**Searching point defects in crystals that contain silicon for a target substitution energy**

Out of 11 point defects in crystals that contain silicon, we look for one with a substitution energy of 1.733 eV, within 0.200 eV, and compute the substitution energy one candidate at a time with r2SCAN+D3(BJ) in the unnamed plane-wave code. The table below collects the change in volume per atom of each candidate, as earlier calculations give it.

\begin{tabular}{lrrr}
\hline
candidate & crystal structure & defect & change in volume (\%) \\
\hline
Ti2SiGe & Pmmm & Al-doped, −1.2\% biaxial strain in the (100) plane, cell of 32 atoms & 0.387 \\
SrSiO3 & cubic perovskite & Se-doped, cell of 40 atoms & 10.583 \\
ZnCu2SiS4 & Pmn2\_1 & In-doped, cell of 32 atoms & 2.640 \\
SiB3 & Imma & Bi-doped, cell of 64 atoms & 2.235 \\
SiC & P6\_3mc & Cd-doped, cell of 48 atoms & 2.024 \\
ZnCdSi2As4 & I-4 & Hg-doped, cell of 64 atoms & 0.704 \\
SiGeSn2O8 & Imm2 & Al-doped, cell of 48 atoms & -1.720 \\
CdCu2SiS4 & Pmn2\_1 & Ge-doped, cell of 32 atoms & 0.885 \\
Si2GeN4 & Imma & C-doped, cell of 28 atoms & 1.178 \\
Ta2Si & I4/mcm & Mo-doped, cell of 24 atoms & -0.585 \\
ZnAg2SiS4 & Pc & Cl-doped, cell of 32 atoms & 1.810 \\
\hline
\end{tabular}

Among point defects in crystals that contain silicon, a larger change in volume per atom mostly goes with a higher substitution energy, judging by earlier results. That guides our choice here.

We begin with Cd-doped SiC and get 6.025 eV. Since we're above the target, we try Al-doped SiGeSn2O8, with its smaller change in volume per atom of -1.720 %. It gives -1.855 eV. If we draw a straight line through the last two points, the target sits near a change in volume per atom of -0.015 %. The closest remaining candidate is Al-doped Ti2SiGe, at 0.387 %, and it gives 0.108 eV. That is too low, so we pick a crystal with a larger change in volume per atom: Cl-doped ZnAg2SiS4, at 1.810 %, which gives 1.815 eV. So this is the crystal we are looking for, and we stop after four runs.